Finding the pressure that gives ZrTiSi2 (Pmmn) a chosen lattice parameter b

The pressure is varied until the lattice parameter b of ZrTiSi2 (Pmmn), calculated with PET-OMat-S in UPET, lies within 0.0080 Å of 7.4480 Å. Calculations are available only at 0, 4, 8 and 12 GPa.

At 0 GPa, the first run gives 7.5077 Å. So far the result is too high, and pressure usually shortens the lattice parameters. The search therefore continues with 8 GPa, giving 7.3926 Å. Through the last two results, a straight line meets the target at about 4.1 GPa, so the next run is at 4 GPa. It gives 7.4455 Å. This meets the target of 7.4480 Å within the tolerance after three runs.